The following question is considered: at which strain along [001] under uniaxial stress is an isotopically pure lattice thermal conductivity at 300 K of 553.2 W/(m K) obtained for SiC (zinc blende), within 1.0 W/(m K)? It is answered by calculations with PET-OMAD-S in UPET. The settings open to calculation are restricted to -3, -2, -1 and 0 %.

The starting point is −2 %, for which 577.8 W/(m K) is found. The result lies above the target, and one run does not indicate the direction of change. A second run is therefore made at 0 %, giving 553.2 W/(m K). This is within the tolerance, and the search ends.